A beginner's guide to choosing among crystals of space group Imm2 by band gap

Which of 11 crystals of space group Imm2 has a band gap of 2.63 eV, within 0.10 eV? We calculate the band gap with PBEsol in ABINIT, one candidate at a time. The following table collects the formation energy of each candidate from earlier calculations.

```
candidate   formation energy (eV/atom)
YScGaN3                        -1.2776
Al2GaAs3                       -0.3932
B3P2N                          -0.4335
YScAl2O6                       -3.3493
YScAlN3                        -1.5938
W2SiSnO8                       -1.9161
ZrSi2GeO8                      -2.5521
YScInN3                        -1.2368
In3P2N                         -0.0642
Al5SbAs2P2                     -0.3974
LaScAl2O6                      -3.3215
```

A useful pattern from earlier results: among crystals of space group Imm2, a higher formation energy mostly comes with a smaller band gap. We will use this as a guide. First up is Al2GaAs3, for which we obtain 1.34 eV. To bring the value up toward the target, we try YScGaN3, with a lower formation energy of -1.2776 eV/atom. The result is 0.88 eV. For YScGaN3 the value went the wrong way, which the rule of thumb did not predict. This shows the formation energy is only part of the story, and the search continues. Since the value falls short, we look for a lower formation energy. ZrSi2GeO8 has -2.5521 eV/atom, and its result is 2.63 eV. This is within the tolerance of the target, so this crystal is the one we were looking for.